The aim is a strain normal to the plane of -0.730 % (tolerance 0.080 %) for MgCO3 (R-3c), to be reached by varying the biaxial strain in the (0001) plane. Calculations use PET-MAD-S 1.6+D3(BJ) in UPET. The accessible settings are restricted to -1, -0.5, +0.5 and +1 %.

At -1 %, the initial calculation yields 0.785 %. +0.5 % is chosen next because the value is too high and a crystal that is stretched in a plane usually gets thinner across it. This run gives -0.363 %. The last two results, joined by a straight line, meet the target at roughly +0.98 %. At +1 %, the nearest setting, the calculation yields -0.719 %. The search is complete after three runs, since this value matches the target within the tolerance.

The runs, in the order carried out, are collected in the following table.

\begin{tabular}{lr}
\hline
strain (\%) & normal strain (\%) \\
\hline
-1 & 0.785 \\
0.5 & -0.363 \\
1 & -0.719 \\
\hline
\end{tabular}